Goal: a Young's modulus of 26.59 GPa, within 3.00 GPa. Candidates: 12 crystals that contain lead. Method: PET-MAD-S 1.6 in UPET 0.3.1, one candidate per run. We already have the mean nearest-neighbour distance of each candidate from earlier calculations. They are listed below.

\begin{tabular}{lr}
\hline
candidate & mean nearest-neighbour distance (Å) \\
\hline
CdPbTeSe (R3m) & 2.9872 \\
Si4SnPbC4 (P3m1) & 2.0024 \\
Ge4Pb7C3 (R3m) & 2.4975 \\
CsPbIBr2 (Pmn2\_1) & 3.1828 \\
Sr2Al3Ge3PbH3 (R3) & 2.1132 \\
TlPbI3 (cubic perovskite) & 3.3901 \\
Sn2Pb2TeSeS2 (Pm) & 2.8147 \\
Ca3La3Pb2 (R-3m) & 3.5552 \\
LiPb (CsCl type) & 3.0702 \\
Ge5Pb (P2\_1) & 2.5348 \\
Sr3PbF8 (C2/m) & 2.5117 \\
Hg2PbP2 (P-4m2) & 2.8161 \\
\hline
\end{tabular}

Earlier results for crystals that contain lead show that a larger mean nearest-neighbour distance mostly goes with a lower Young's modulus. We use this to choose. First candidate: CdPbTeSe. Result: 47.34 GPa. This is too high, so we need a larger mean nearest-neighbour distance. TlPbI3 has 3.3901 Å. Its result is 15.10 GPa. The last two results give a straight line. The target lies at a mean nearest-neighbour distance of about 3.2465 Å. Of the candidates left, CsPbIBr2 is closest (3.1828 Å). It gives 16.33 GPa. The result is below the target. We pick a crystal with a smaller mean nearest-neighbour distance. This is LiPb, at 3.0702 Å. It gives 28.05 GPa. This is the crystal we were looking for.